**Finding the strain along [0001] under uniaxial stress that gives Nb2AlC (P6_3/mmc) a chosen density**

At which strain along [0001] under uniaxial stress does the density of Nb2AlC (P6_3/mmc) reach 6.475 g/cm³, within 0.007 g/cm³? Calculations with PBEsol in Quantum ESPRESSO answer the question. Calculations are available only at 0, +1.2, +2.4 and +3.6 %.

A first run at +2.4 % yields 6.458 g/cm³. So far the value is too low. It is known that stretching a crystal usually lowers its density, and this points to 0 % as the next setting. The calculation there gives 6.527 g/cm³. Since the target falls between the values at 0 % and +2.4 %, a run is made at +1.2 %, which lies in between. It gives 6.494 g/cm³. Neither +1.2 % nor +2.4 % gives a result within the tolerance, even though they are neighbours and the target of 6.475 g/cm³ lies between their results. The closer one is +2.4 %, at 6.458 g/cm³. A straight-line estimate puts the target at about +1.8 %.

The table below lists all of these runs in the order in which they were made.

```
strain (%)	density (g/cm³)
2.4	6.458
0	6.527
1.2	6.494
```